Goal: find which of 12 crystals with the spinel structure comes to a lattice parameter a of 11.11 Å, within 0.09 Å. I ran PBE in GPAW, one candidate after another. This table gives the mean atomic mass of each candidate, known before the search.

```
candidate  mean atomic mass (u)
ZnCo2S4                   44.50
MgRh2O4                   42.02
In2HgS4                   79.78
Na2WS4                    51.15
MgSc2S4                   34.64
Ga2CdSe4                  81.11
Na2WSe4                   77.96
In2FeS4                   59.10
ZnIn2O4                   51.29
MgIn2S4                   54.60
Ni2CuS4                   44.17
Na2WO4                    41.97
```

Earlier results for crystals with the spinel structure show that those with a higher mean atomic mass mostly have a larger lattice parameter a. I used this to guide the choice.

I started with ZnIn2O4, which gives 9.03 Å.

Below the target, so I went to a higher mean atomic mass. In2HgS4 (79.78 u) gives 11.04 Å.

This crystal is the match, and the search is finished after two runs.